The task is to identify which of 8 crystals that contain tantalum reaches a Young's modulus of 176.1 GPa within 10.0 GPa. Calculations with PBEsol in the unnamed plane-wave code treat one candidate at a time.

The following table reports the mean nearest-neighbour distance of each candidate from earlier calculations.

```
candidate              mean nearest-neighbour distance (Å)
Ta2MoN3 (P-6)                                        2.060
TaCo2Ru (P4/mmm)                                     2.604
TaNb5N6 (P-6m2)                                      2.192
TaNiSi (half-Heusler)                                2.429
SrTaNiAs2 (I-4m2)                                    2.648
Ta2NbC3 (I4/mmm)                                     2.205
LiTaO2 (P6_3/mmc)                                    2.109
Ta5RuW4 (P4/mmm)                                     2.764
```

Among crystals that contain tantalum, a larger mean nearest-neighbour distance mostly goes with a smaller value of Young's modulus, according to earlier results. The search makes use of this.

The search starts with TaNb5N6, whose Young's modulus comes out as 539.1 GPa. The result lies above the target. The search therefore moves to SrTaNiAs2, whose mean nearest-neighbour distance is larger at 2.648 Å, and obtains 74.6 GPa. A linear estimate from the last two results puts the target near a mean nearest-neighbour distance of 2.548 Å. The nearest remaining candidate is TaCo2Ru (2.604 Å), which yields 364.4 GPa. No untried candidate has a mean nearest-neighbour distance between 2.604 Å and 2.648 Å, which is the range that the guiding rule and the results so far indicate for the wanted crystal. The search therefore stops at this point. Its closest result was the value of 74.6 GPa for SrTaNiAs2.